We look among 16 crystals of space group R3m for one with a maximum zone-centre phonon frequency without LO shift of 378.49 cm⁻¹, within 20.00 cm⁻¹. The maximum zone-centre phonon frequency without LO shift is calculated for one candidate at a time, with PET-MAD-S 1.6+D3(BJ) in UPET.

Earlier calculations provide the following values of bulk modulus.

| candidate | bulk modulus (GPa) |
|---|---|
| LiGaTeS | 36.48 |
| Cd7Se3S4 | 57.26 |
| AlIn6As7 | 59.79 |
| Zn2Cd3Te5 | 43.03 |
| Al5SbAs3P | 67.57 |
| KGaTeS | 28.20 |
| Si4SnC5 | 198.57 |
| Al2Ga5As5P2 | 71.08 |
| NaGaTeS | 28.84 |
| AlGa3In3P7 | 74.36 |
| SiSnC2 | 175.57 |
| ScBi2SbTe6 | 31.03 |
| Sc4GaN5 | 147.36 |
| Zn3Be2SeS4 | 80.44 |
| GaBP2 | 114.56 |
| Ga5Sb2P3 | 66.52 |

In earlier results for crystals of space group R3m, a higher maximum zone-centre phonon frequency without LO shift mostly comes with a higher bulk modulus. Candidates are chosen with this in mind. For Cd7Se3S4, the first candidate, the maximum zone-centre phonon frequency without LO shift is 297.79 cm⁻¹. Since the value is too low, we try AlGa3In3P7. Its bulk modulus of 74.36 GPa is higher. The result is 455.61 cm⁻¹. A straight line gives about 66.00 GPa for the bulk modulus. Among the remaining crystals, Ga5Sb2P3 (66.52 GPa) is nearest. The result is 382.53 cm⁻¹. This crystal matches the target of 378.49 cm⁻¹. No further candidates are needed.